At which uniaxial strain along z does the pressure of Zr (hcp) equal 1.6 GPa, within 0.2 GPa? Calculations with PBEsol in the unnamed code settle it. Only -3, -2.5, -2, -1.5, -1, -0.5, +0.5, +1, +1.5, +2, +2.5 and +3 % can be used. Other settings are not available for runs.

At -3 %, the first calculation gives 3.4 GPa. The value so far is too high. It is known that stretching a crystal lowers the pressure in it. The next setting is therefore +0.5 %. It gives -0.5 GPa. The last two runs define a straight line. It meets the target near -1.38 %. The run is made at -1.5 %, the nearest setting, and gives 1.6 GPa. The target is met. The search ends here, after three runs.